Goal: a strain normal to the plane of 2.2 % ± 0.2 % for InAg3 (P-3m1), by varying the biaxial strain in the (0001) plane. Calculations: r2SCAN, VASP 6.6.1. Only the settings -2.4, -1.2, +1.2 and +2.4 % are available for runs.

First, at +2.4 %, the result is −1.9 %.

The value is too low. Since a crystal that is stretched in a plane usually gets thinner across it, the next setting is −1.2 %, which gives 1.0 %.

The last two runs, joined by a straight line, point to about −2.7 %. At −2.4 %, the closest available, the result is 2.1 %.

The answer is −2.4 %, where the value is 2.1 %, found in three runs.

The table lists every run above in order of execution.

| strain (%) | normal strain (%) |
|---|---|
| 2.4 | −1.9 |
| −1.2 | 1.0 |
| −2.4 | 2.1 |